Here the task is to find, among 10 crystals of space group P-43m, a crystal with a Young's modulus of 145.3 GPa, within 7.0 GPa. The Young's modulus is calculated in SIESTA with LDA, candidate by candidate. From earlier calculations, the volumes per atom of the candidates are as follows.

| candidate | volume per atom (Å³) |
|---|---|
| In4SbP3 | 27.1 |
| LiZnN | 9.7 |
| TaAu3S4 | 24.7 |
| Si3As4 | 21.3 |
| Hf4CoIr3Sb4 | 19.5 |
| ZnCd3S4 | 22.3 |
| Mg3CdTe4 | 33.0 |
| Zn3CdO4 | 12.4 |
| Si7Ge | 20.2 |
| Cu4Br3Cl | 20.5 |

Earlier results for crystals of space group P-43m show that those with a larger volume per atom mostly have a lower Young's modulus. This relation guides the choice among the candidates.

First, Hf4CoIr3Sb4 is calculated. Its Young's modulus comes out as 215.2 GPa. Since the value is too high, In4SbP3 is chosen next for its larger volume per atom of 27.1 Å³. It yields 71.2 GPa. A straight line through the last two results suggests a volume per atom near 23.2 Å³. ZnCd3S4, at 22.3 Å³, is the nearest remaining candidate and yields 57.7 GPa. With ZnCd3S4, the value moved away from the target instead of toward it. Evidently the volume per atom is not the only factor, and the search goes on. Since the value is too low, Si7Ge is chosen next for its smaller volume per atom of 20.2 Å³. It yields 148.2 GPa. This crystal meets the target, and the search ends after four runs.